You want to know which of 10 crystals of four elements comes to an effective electron mass of 0.52 mₑ, give or take 0.04 mₑ. I work through them one at a time with PBEsol in Quantum ESPRESSO. The band gap of each candidate is known from earlier calculations and appears in the table below.

```
candidate    structure  band gap (eV)
AlGa4InN6           Cm          1.398
ZrHfSiN4    I2_12_12_1          1.368
YScIn2N4          C2/m          1.867
YScB4N6             Cm          2.028
Zn2Sn2AsP3          C2          0.558
YAlIn2N4          Cmmm          0.477
Ga7SbAs2P4          Cm          0.703
MgZn3CdSe5        Imm2          1.145
MgZn2GeO4         Ima2          1.013
Ba2LiReO6        Fm-3m          1.944
```

For crystals of four elements, earlier results show the band gap and the effective electron mass mostly rising together. I use this to pick the next candidate.

1. My first calculation is for Ba2LiReO6 and gives 0.95 mₑ.
2. Too high, so I move to a smaller band gap. ZrHfSiN4 has 1.368 eV and comes out at 0.54 mₑ.

It falls within the tolerance, so this crystal is the one, found after two runs.